This search finds the pressure for which the minimum optical phonon frequency of CdPbSeS (R3m) equals 66.7 cm⁻¹ within 1.0 cm⁻¹. Calculations: PET-OMat-S, UPET 0.3.1. We can only run the calculations at 0, 1, 2 and 4 GPa.

Starting at 0 GPa yields 53.8 cm⁻¹. The first run used an end setting and gave a value that was too low. Only settings on one side remain. The next is 1 GPa, which gives 60.5 cm⁻¹. A linear estimate from the last two runs points to about 1.9 GPa. We run the nearest setting, 2 GPa, and get 63.5 cm⁻¹. A straight line through the last two runs reaches the target near 3.1 GPa. The closest available setting is 4 GPa, which gives 68.8 cm⁻¹. We found no setting within the tolerance. The target of 66.7 cm⁻¹ lies between the values for 2 GPa and 4 GPa. Of these, 4 GPa is closer, at 68.8 cm⁻¹. Interpolating between the two gives roughly 3.2 GPa.